We search 14 crystals with the Heusler structure for one with a minimum optical phonon frequency of 80.9 cm⁻¹, within 7.0 cm⁻¹. Each candidate is calculated separately with PBEsol in VASP.

Earlier calculations give the volume per atom of each candidate. They are listed below.

| candidate | volume per atom (Å³) |
|---|---|
| LiPd2Bi | 16.8 |
| LiTl2Bi | 27.4 |
| Li2TiAl | 14.5 |
| AlRu2W | 14.0 |
| MnRu2Si | 12.5 |
| ScInCu2 | 15.8 |
| YPd2Pb | 19.5 |
| TaZn2Ru | 14.1 |
| AgPd2Ru | 15.1 |
| Ni2AgGe | 12.7 |
| YInPd2 | 18.7 |
| Be2CoNi | 8.5 |
| ZnCu2Ge | 13.3 |
| Ta2GaMo | 16.3 |

In crystals with the Heusler structure, a lower minimum optical phonon frequency mostly goes with a larger volume per atom, according to earlier results. This guides the search.

1. The first candidate is ZnCu2Ge. Its minimum optical phonon frequency comes out as 105.9 cm⁻¹.
2. Since the result is too high, the next candidate has a larger volume per atom: AgPd2Ru, at 15.1 Å³, giving 138.4 cm⁻¹.
3. The result for AgPd2Ru moved away from the target, against the rule of thumb. So the volume per atom is not all that counts. We continue. Since the result is too high, the next candidate has a larger volume per atom: YInPd2, at 18.7 Å³, giving 81.0 cm⁻¹.

That is the crystal we were after. The search ends.